## Crystals that contain oxygen selected by elastic constant C11

Calculations with MACE-MPA-0 in MACE, carried out for one candidate at a time, are used to find which of 11 crystals that contain oxygen has an elastic constant C11 of 306.75 GPa within 9.00 GPa.

From earlier calculations, the candidates have the following values of formation energy.

```json
[
  {"candidate": "Mg3Hf4SnO12", "structure": "Im-3", "formation energy (eV/atom)": -3.1136},
  {"candidate": "NaTaNbAgO6", "structure": "R3", "formation energy (eV/atom)": -2.3674},
  {"candidate": "SrPd4O8", "structure": "R-3m", "formation energy (eV/atom)": -0.9294},
  {"candidate": "LiAgB2O4", "structure": "I-4", "formation energy (eV/atom)": -1.9296},
  {"candidate": "Li4CS6O", "structure": "P31m", "formation energy (eV/atom)": -0.4713},
  {"candidate": "CuSnO3", "structure": "R32", "formation energy (eV/atom)": -1.2243},
  {"candidate": "Cs2K3NaTeO2", "structure": "P-4m2", "formation energy (eV/atom)": -1.0622},
  {"candidate": "PtIrO4", "structure": "P-42_1m", "formation energy (eV/atom)": -0.7728},
  {"candidate": "Sc2AlInO6", "structure": "R3", "formation energy (eV/atom)": -3.0192},
  {"candidate": "Ti2SnPbO6", "structure": "P4mm", "formation energy (eV/atom)": -2.4788},
  {"candidate": "Ga2InBiO6", "structure": "P-3m1", "formation energy (eV/atom)": -1.7329}
]
```

In earlier work on crystals that contain oxygen, crystals with a higher formation energy were mostly found to have a lower elastic constant C11. The search uses this tendency to select candidates. The first candidate is Mg3Hf4SnO12, with an elastic constant C11 of 348.03 GPa. The value lies above the target. The search therefore moves to Ti2SnPbO6, with a higher formation energy of -2.4788 eV/atom, and obtains 191.76 GPa. A straight line through the last two results places the target at a formation energy of about -2.9459 eV/atom. Of the remaining candidates, Sc2AlInO6 comes closest (-3.0192 eV/atom) and gives 304.67 GPa. This crystal is therefore the one sought, and the search ends.